## Target minimum direct gap for MgAl2O4 (spinel): a scan over biaxial strain in the (001) plane

At which biaxial strain in the (001) plane does MgAl2O4 (spinel) have a minimum direct gap of 5.428 eV, to within 0.006 eV? We address this with PBE calculations in FLEUR. All calculations start from structures that PBEsol had already relaxed. Only the settings -1.5, -1, -0.5 and 0 % were available for the runs.

The first run, at -0.5 %, gives 5.390 eV.

This undershoots the target. To learn which way to move, we try 0 %. The result is 5.352 eV.

The last two runs suggest, on a straight line, a setting of about -1.00 %. The closest available choice is -1 %, which gives 5.428 eV.

The run at -1 % gives 5.428 eV, which is close enough to 5.428 eV. This concludes the search.